We want the volume per atom of Sr3Ru2O7 (I4/mmm) to come to 13.508 Å³, give or take 0.005 Å³, and we look for the strain along [110] under uniaxial stress that does this. Each run is a SevenNet-l3i5 calculation in SevenNet. We can only run the calculation at the following settings: -2.25, -1.5, -0.75 and 0 %.

The starting run at 0 % comes out at 13.583 Å³. The value so far is too high. Since stretching a crystal usually gives it more volume, the next run uses -1.5 %, which gives 13.511 Å³. This is close enough to 13.508 Å³, so the search is complete after two runs.